# Searching films that contain zinc for a given ionisation energy

The target is an ionisation energy of 5.56 eV, with a tolerance of 0.10 eV, among 11 films that contain zinc. Each candidate is calculated separately with PBEsol in VASP.

Earlier calculations give the band gap for every candidate, listed below.

```
candidate           crystal structure                    film  band gap (eV)
MgZn4S5(100)                      I-4                   4.3 Å          2.172
MgZn2CuO4(110)                      –  8 Å, Mg at the surface          0.505
ZnHg2Te2S(010)                   Imm2                   8.8 Å          0.491
Zn4TeS3(11-20)                   P3m1                   9.8 Å          1.684
Sr4MgZnN4(100)                   Cmmm                   5.4 Å          0.216
MgZnTe2(11-20)                    R3m                   8.8 Å          2.089
ZnBeS2(11-20)                     R3m                   5.4 Å          2.245
K4ZnAsP(11-20)                    R3m                   5.6 Å          0.596
ZnSb2O6(001)                 P4_2/mnm                   9.3 Å          0.832
Mg3Zn2CdTe6(10-10)               P31m                  13.4 Å          1.931
Zn3BeSeS3(11-20)                  R3m                   5.6 Å          2.165
```

In earlier results for films that contain zinc, the band gap and the ionisation energy mostly rise together. A larger band gap therefore points to a higher ionisation energy, and that guides the choice.

For Zn3BeSeS3(11-20), the first candidate, the result is 6.02 eV. The result is above the target, so I moved to a crystal with a smaller band gap, namely Mg3Zn2CdTe6(10-10) at 1.931 eV. It gives 5.58 eV. That result is within the tolerance of the target, so this is the crystal the search was after.